Band gap of AlN (zinc blende) as a function of thickness of a film with (110) faces

The question considered here is at which thickness of a film with (110) faces the band gap of AlN (zinc blende) reaches 4.65 eV, to within 0.01 eV. It is answered by calculations with PBE0@PBE in GPAW. All structures used here were first relaxed with r2SCAN. It should be understood that results can be obtained solely at 6.2, 9.3, 12.4 and 15.5 Å.

The first run, at 6.2 Å, gives 4.50 eV.

The next run uses 12.4 Å and gives 4.75 eV. It was chosen because the first run, at a setting at one end of the range, had given a value that was too low, which left only settings on one side.

The runs at 6.2 Å and 12.4 Å enclose the target. At 9.3 Å, lying between these settings, the value is 4.65 eV.

It agrees with the target of 4.65 eV within the tolerance, which concludes the search.